Locating a crystal of a given maximum zone-centre phonon frequency without LO shift among crystals that contain germanium

Which of 8 crystals that contain germanium reaches a maximum zone-centre phonon frequency without LO shift of 829.2 cm⁻¹ within 20.0 cm⁻¹? We answer this by calculating each candidate in turn with MS2 in VASP. The table lists the mean atomic mass of each candidate, which is already known.

```
candidate     structure  mean atomic mass (u)
GePb        zinc blende                139.91
SiGe        zinc blende                 50.36
Mg2Ge      antifluorite                 40.41
TiGe        zinc blende                 60.25
GeSnO4             Cmmm                 42.56
SiGe               R-3m                 50.36
MgGeN2             P3m1                 31.24
GeSn        zinc blende                 95.67
```

The choice follows a trend in earlier results for crystals that contain germanium: a higher mean atomic mass usually comes with a lower maximum zone-centre phonon frequency without LO shift.

We begin with SiGe (R-3m), which gives 505.1 cm⁻¹.

Too low. The next candidate, MgGeN2, has a lower mean atomic mass (31.24 u) and yields 816.5 cm⁻¹.

That matches the target of 829.2 cm⁻¹, and the search stops after two runs.